This section searches for the thickness of a film with (11-20) faces at which MgCdS2 (R-3m) has a surface energy of 0.47 J/m², within 0.01 J/m². The runs use PBE in VASP 6.6.1. At present, the runs are limited to 3.8, 7.6, 11.4 and 15.2 Å.

The first run, at 11.4 Å, gives 0.68 J/m².

The value is above the target. With only one run, the direction is not yet known, so 15.2 Å is tried next and gives 0.69 J/m².

Moving in this direction took the value further from the target, so the next run switches sides to 7.6 Å. It gives 0.63 J/m².

Still short of the target, though in the right direction. Going on to 3.8 Å gives 0.47 J/m².

Since this lies within the tolerance of the target, no further runs are needed.